Search over 8 crystals that contain gallium for a Young's modulus of 248.3 GPa, within 7.0 GPa. One PBE calculation per candidate, run in the unnamed code.

The candidates and their mean nearest-neighbour distances, as found in earlier calculations, are as follows.

\begin{tabular}{lrr}
\hline
candidate & structure & mean nearest-neighbour distance (Å) \\
\hline
Ga6PN5 & P31m & 2.006 \\
AlGa2In3N6 & C2/m & 2.172 \\
AlGa2SbAs2 & P3m1 & 2.517 \\
Ga4SbAs2P & P-42m & 2.477 \\
Sr6GaN5 & P6\_3/mcm & 2.370 \\
Ga2In3N5 & R3m & 2.048 \\
ScGaInN3 & C2/c & 2.185 \\
Ga2CdSe4 & I-4 & 2.488 \\
\hline
\end{tabular}

In earlier results for crystals that contain gallium, mean nearest-neighbour distance and Young's modulus mostly move in opposite directions: a larger mean nearest-neighbour distance goes with a lower Young's modulus. The next candidate is chosen on that basis. Starting with Ga4SbAs2P: 93.6 GPa. Below target. Next is AlGa2In3N6, with a smaller mean nearest-neighbour distance of 2.172 Å: 245.8 GPa. This crystal matches the target within the tolerance, which ends the search after two runs.